## Exercise: the biaxial strain in the (001) plane that gives CsCu2Cl3 (Cmcm) a chosen volume per atom

Find the biaxial strain in the (001) plane at which CsCu2Cl3 (Cmcm) has a volume per atom of 26.513 Å³, within 0.040 Å³. The runs use r2SCAN in VASP. The available settings are limited to -0.8, 0, +0.8 and +1.6 %.

A first run at -0.8 % yields 26.025 Å³.

With the value too low and given that stretching a crystal usually gives it more volume, the search moves to 0 %. Result: 26.272 Å³.

Drawing a straight line through the last two points puts the target near +0.78 %. We run the nearest setting, +0.8 %, and get 26.511 Å³.

Close enough to 26.513 Å³, within the tolerance. Done.